For Si (diamond), the aim is a lattice parameter a of 5.581 Å within 0.020 Å, reached by varying the share of Si replaced by Ge. The runs use PET-OMAD-S in UPET. Calculations are available only at the settings 0, 37.5, 50, 87.5 and 100 %.

The first run, at 100 %, gives 5.672 Å. The value from the first run, made at the end of the available range, is too high. The search accordingly moves to the settings that remain on one side, beginning with 87.5 %, which gives 5.636 Å. Because the previous step fell short, the setting is advanced to 50 %. The result is 5.536 Å. Between the neighbouring settings 50 % and 87.5 % the result passes the target of 5.581 Å, yet neither value is within the tolerance. The best available approximation is 50 %, which gives 5.536 Å. Linear interpolation places the target at roughly 67 %.

All runs described above appear in the table below, in the order of their execution.

```
share replaced (%)  a (Å)
100                 5.672
87.5                5.636
50                  5.536
```